We look among 10 crystals of four elements for one with a density of 3.564 g/cm³, within 0.200 g/cm³. The candidates are calculated one after the other with PBEsol, using the unnamed code. The candidates, with their known mean atomic mass, are listed in the following table.

```
candidate   structure  mean atomic mass (u)
Mg2ZrTiO6        I4mm                    28
WMoSn2O10          Pm                    48
ZnCdSi2As4        I-4                    67
Mg3MnZn2O6       P3m1                    30
La2ZrPbO6         R-3                    67
Zr3TiNb2N6       C2/m                    49
NaLiAg2Cl4       Pmm2                    48
CoNiCu4Ag2     P4/mmm                    73
Ti2TaWN2         P4mm                    81
ScZnAlO4         Imma                    29
```

Within crystals of four elements, earlier calculations suggest that a higher mean atomic mass usually comes with a higher density. That tendency guides which candidate is tried next. For the first candidate, ZnCdSi2As4, the density comes out at 4.932 g/cm³. The result is above the target. We therefore move to a lower mean atomic mass and take Zr3TiNb2N6 (49 u), which gives 7.457 g/cm³. The result for Zr3TiNb2N6 runs against the expected tendency and moves away from the target. Other things besides mean atomic mass must play a part, so the search continues. Since the value exceeds the target, the next candidate should have a lower mean atomic mass. This is Mg2ZrTiO6, at 28 u, which yields 3.542 g/cm³. Since this agrees with 3.564 g/cm³, the crystal sought has been found, after three runs.